Target: a band gap of 1.79 eV for CrF6 (R-3), within 0.01 eV. Variable: pressure. Method: r2SCAN+rVV10 in VASP 6.6.1. For this search, runs are limited to 0, 2, 4 and 6 GPa.

Run 1 is made at 0 GPa. Result: 1.88 eV. The first run used the outermost setting and gave a value that is too high. Only settings on one side remain, so the next run uses 4 GPa. It gives 1.82 eV.

A straight line through the last two runs reaches the target at about 6.0 GPa. The nearest available setting is 6 GPa, which gives 1.78 eV. The result matches 1.79 eV within the tolerance. The search ends here.